We want the strain along [010] under uniaxial stress at which TaNb2V3N6 (Pm) has a volume per atom of 9.725 Å³, to within 0.009 Å³. To find it we run PET-OMat-S in UPET at several settings. Runs are possible only at -3, -2, -1 and 0 %.

At 0 % the result is 9.902 Å³.

The value so far is too high. Since stretching a crystal usually gives it more volume, the next setting to try is −2 %, which gives 9.780 Å³.

From the last two runs, a straight line predicts the target at roughly −2.9 %. The nearest setting on offer is −3 %. It yields 9.721 Å³.

That meets the target of 9.725 Å³ within the tolerance, so no further runs are needed.